**Search among crystals of space group P3m1 for a target maximum zone-centre phonon frequency without LO shift**

Among 10 crystals of space group P3m1, one with a maximum zone-centre phonon frequency without LO shift of 475.14 cm⁻¹, within 20.00 cm⁻¹, is sought. The maximum zone-centre phonon frequency without LO shift is calculated for one candidate after another with optB88-vdW in CP2K. The table below gives the mean atomic mass, which is known beforehand for each candidate.

<table>
<tr><th>candidate</th><th>mean atomic mass (u)</th></tr>
<tr><td>ZrHfCN</td><td>74</td></tr>
<tr><td>In2PN</td><td>69</td></tr>
<tr><td>Al2PN</td><td>25</td></tr>
<tr><td>Ga2PN</td><td>46</td></tr>
<tr><td>HfTiNbN3</td><td>60</td></tr>
<tr><td>Au2BrCl</td><td>127</td></tr>
<tr><td>ZnPbSe2</td><td>108</td></tr>
<tr><td>AlAsN2</td><td>32</td></tr>
<tr><td>Zn3HgSeS3</td><td>71</td></tr>
<tr><td>ZrHfSe3S</td><td>90</td></tr>
</table>

Earlier results for crystals of space group P3m1 indicate that a higher mean atomic mass mostly comes with a lower maximum zone-centre phonon frequency without LO shift, and the candidates are chosen with this in mind.

The first candidate is ZrHfSe3S, for which a maximum zone-centre phonon frequency without LO shift of 310.41 cm⁻¹ is obtained. The result falls short of the target, and a candidate with a lower mean atomic mass is therefore chosen, namely HfTiNbN3 (60 u). It yields 550.49 cm⁻¹. With a straight line through the last two results, the target is placed at a mean atomic mass of about 69 u. Of the candidates left, In2PN is nearest, at 69 u, and the result is 462.40 cm⁻¹. The target value of 475.14 cm⁻¹ is reached with this crystal, after three runs in total.